**Matching a wanted minimum direct gap within films with (11-20) faces**

The task is to find a minimum direct gap of 1.73 eV, within 0.06 eV, among 8 films with (11-20) faces. Candidates are calculated one at a time using LDA in CP2K 2026.2. Below is the mean nearest-neighbour distance of each candidate, as obtained in earlier calculations.

| candidate | crystal structure | film | mean nearest-neighbour distance (Å) |
|---|---|---|---|
| InAgSe2(11-20) | P3m1 | 6.4 Å | 2.54 |
| LaYO3(11-20) | P3m1 | 5.7 Å | 2.18 |
| Sc2Al5Ga3N10(11-20) | – | 8 Å, Sc at the surface | 1.87 |
| SnPbTeSe(11-20) | R3m | 8.8 Å | 2.82 |
| GaInSbP(11-20) | P3m1 | 8.4 Å | 2.47 |
| ZnAlPS(11-20) | – | 13 Å, P at the surface | 2.29 |
| NaBiS2(11-20) | R-3m | 4.0 Å | 2.55 |
| ScZnAlO4(11-20) | R3m | 4.9 Å | 1.83 |

The choice is guided by earlier results for films with (11-20) faces: where the mean nearest-neighbour distance is larger, the minimum direct gap is mostly smaller. The first candidate is GaInSbP(11-20), and its minimum direct gap comes out as 1.02 eV. Since the value is below the target, we turn to LaYO3(11-20), with a smaller mean nearest-neighbour distance of 2.18 Å. It returns 2.76 eV. A linear estimate from the last two results gives a mean nearest-neighbour distance of about 2.35 Å. The closest remaining candidate is ZnAlPS(11-20), at 2.29 Å, which yields 1.92 eV. The search ends without a match. From the results so far and the rule that guided the search, the wanted crystal should have a mean nearest-neighbour distance between 2.29 Å and 2.47 Å, but none of the untried candidates lies in that range. The closest result was that of ZnAlPS(11-20), at 1.92 eV.